Which biaxial strain in the (0001) plane gives Zn3SeS2 (P3m1) the volume per atom we want

You want to know what biaxial strain in the (0001) plane brings the volume per atom of Zn3SeS2 (P3m1) to 19.263 Å³, give or take 0.080 Å³. I find out with LDA in GPAW 26.7.0. The available runs cover -1.5, 0, +1.5 and +3 %, with nothing in between.

The first result, at 0 %, is 19.415 Å³.

The value so far is too high. Since stretching a crystal usually gives it more volume, I move to -1.5 %, which gives 19.030 Å³. Although 19.263 Å³ falls between the results for the neighbouring settings -1.5 % and 0 %, neither of them comes within the tolerance, so the search ends without a match. Of the two, 0 % comes closest with 19.415 Å³, and interpolating linearly between them puts the target near -0.6 %.